Selection of crystals that contain copper by maximum atomic spin moment

This search looked among 11 crystals that contain copper for one with a maximum atomic spin moment of 1.745 μB, within 0.200 μB. Candidates were calculated one after another using PBEsol in FLEUR. All crystal structures came from an earlier relaxation with PBE. The table below lists the density of states near the Fermi level of the candidates, taken from earlier calculations.

| candidate | DOS within 0.2 eV of the Fermi level (states/eV per atom) |
|---|---|
| Fe5CuPt2 (Cmmm) | 0.836 |
| RbMnCuN2 (P-4m2) | 0.419 |
| TiCu (CsCl type) | 0.868 |
| ZrCu (CsCl type) | 1.415 |
| Co3Cu3Sn2 (R-3m) | 0.698 |
| MgCuO2 (R-3m) | 1.386 |
| Co2NiCu (R-3m) | 1.025 |
| SmCuBiO4 (I4mm) | 0.869 |
| Co3Cu5Ru2 (P-6m2) | 0.849 |
| MnCd2Cu (P4/mmm) | 0.626 |
| Co2CuRu (P-6m2) | 0.978 |

In earlier results for crystals that contain copper, those with a higher density of states near the Fermi level mostly had a smaller maximum atomic spin moment, and this trend guided the search.

The search started from MgCuO2, which gave 0.000 μB. The result was below the target, and the next candidate was chosen with a lower density of states near the Fermi level. This was Co2NiCu (1.025 states/eV per atom), which gave 1.693 μB. The search ended here, since this crystal was the one being looked for.